We look for the biaxial strain in the (110) plane that brings the density of Sn (diamond) to 5.599 g/cm³, within 0.009 g/cm³, using r2SCAN calculations in GPAW. Only the settings -0.8, 0, +0.8 and +1.6 % are available for calculation.

Starting at −0.8 %, we get 5.667 g/cm³. The current value is too high. It is known that stretching a crystal usually lowers its density, so the search shifts to +0.8 % and finds 5.543 g/cm³. A straight line through the last two runs reaches the target at about +0.08 %. The nearest available setting is 0 %, and it gives 5.605 g/cm³. The value falls inside the tolerance around the target, which ends the search after three runs.